# Selecting among crystals of space group Pa-3 by band gap

Which of 10 crystals of space group Pa-3 has a band gap of 1.820 eV, within 0.070 eV? To answer this, the band gap is calculated with r2SCAN in VASP for one candidate after another. The structures used here come from an earlier relaxation with PBE. The following table gives the mean atomic mass of every candidate. These values are known beforehand.

| candidate | mean atomic mass (u) |
|---|---|
| CoSe2 | 72.29 |
| GeO2 | 34.88 |
| RhSe2 | 86.95 |
| GaP | 50.35 |
| ZnS2 | 43.17 |
| HfS2 | 80.87 |
| OsSe2 | 116.06 |
| PdAs2 | 85.42 |
| CoSb2 | 100.82 |
| TiO2 | 26.62 |

For crystals of space group Pa-3, earlier results indicate that the band gap is mostly smaller where the mean atomic mass is higher. The choice of candidates follows this trend.

First, HfS2 is calculated, giving 0.805 eV. Since the value is too low, the next choice is ZnS2, with a lower mean atomic mass of 43.17 u. The result is 1.816 eV. That value is close enough to 1.820 eV, so this crystal is the one sought, found after two runs.